### Finding the strain along [11-20] under uniaxial stress at which Li (hcp) reaches a chosen volume per atom

We want to know the strain along [11-20] under uniaxial stress for which the volume per atom of Li (hcp) comes to 21.01 Å³ within 0.02 Å³. Calculations with PET-MAD-S 1.6, carried out in UPET 0.3.1, will tell us. The set of possible settings is fixed: runs can be made at -2, -1, 0, +1 and +2 %, but not at any other value.

At 0 %, where we start, the calculation gives 21.13 Å³. Since the value is too high and stretching a crystal usually gives it more volume, there is no need to test settings on the other side. The next run, at -1 %, produces 21.09 Å³. If we draw a straight line through the two most recent results, it meets the target near -3.0 %. We therefore run at -2 %, the closest setting we can use, and get 21.00 Å³. Since the value now falls within the tolerance, no further runs are needed, and the search finishes after three runs.